At which isotropic strain does Ag (hcp) reach a volume per atom of 15.91 Å³, within 0.10 Å³? I worked this out with PBEsol calculations in the unnamed code. Keep in mind that the calculations can only be done at -5.71, -5.69, -5.34, -1.53 and 0 %.

First I tried -5.69 % and got 14.00 Å³. With the current value too low, and given that a stretched lattice has more volume per atom, the sensible next step was -1.53 %. It produced 15.94 Å³. With that, the target of 15.91 Å³ is met within the tolerance, and the search is done. For exactly 15.91 Å³, interpolating between the runs suggests roughly -1.5943 %.